Search over shear strain between [11-20] and [1-100] for a target mean nearest-neighbour distance of BN (wurtzite)

The question addressed was at what shear strain between [11-20] and [1-100] the mean nearest-neighbour distance of BN (wurtzite) would be 1.5482 Å, with a tolerance of 0.0005 Å. It was answered by a series of HSE06 calculations in the unnamed plane-wave code. Runs were possible only at the following settings: 0, +0.75, +1.5 and +2.25 %.

The initial setting was 0 %, for which 1.5549 Å was obtained. Because the opening run sat at an extreme of the range and its result exceeded the target, the search continued from the one side left open. Setting +0.75 % was tried next and yielded 1.5516 Å. A linear estimate put the target at approximately +1.52 %. The closest setting that could be used was +1.5 %, where the result was 1.5482 Å. As this was within the tolerance, the search stopped at that point.